Here the task is to pick, out of 11 crystals of space group Amm2, one whose effective hole mass is 1.4 mₑ, within 0.1 mₑ. Each candidate is run separately with r2SCAN in VASP. Structures came from an earlier relaxation with PBE.

Based on earlier calculations, the candidates have the following band gap:

```
candidate   band gap (eV)
Ba2ScNbO6             2.0
Zn3CdTe4              1.3
Zn3CdS4               2.1
ScNbSn2O6             2.7
ZrGeO3                2.8
Cd2Hg2SeS3            0.3
Sc3BiSe2O4            1.3
KScTi2O6              2.9
KScSn2O6              1.5
Ga3AlAs4              0.8
PbZrO3                3.1
```

To pick the next candidate, it helps that earlier results for crystals of space group Amm2 show the effective hole mass mostly rising with the band gap: a larger band gap tends to mean a larger effective hole mass. Starting with KScTi2O6, the result is 1.7 mₑ. Too high. Moving to a smaller band gap, the next candidate is Zn3CdS4 at 2.1 eV, giving 0.4 mₑ. Drawing a straight line through the last two points, the target sits near a band gap of 2.7 eV. The closest remaining candidate is ScNbSn2O6 at 2.7 eV, which gives 0.6 mₑ. With the last result too low, ZrGeO3 follows (band gap 2.8 eV, which is larger), and it gives 0.8 mₑ. Unfortunately the search came up empty. What I have so far, combined with the rule used to pick candidates, says the wanted band gap lies between 2.8 eV and 2.9 eV. None of the untried candidates falls in that range. Closest was KScTi2O6, at 1.7 mₑ.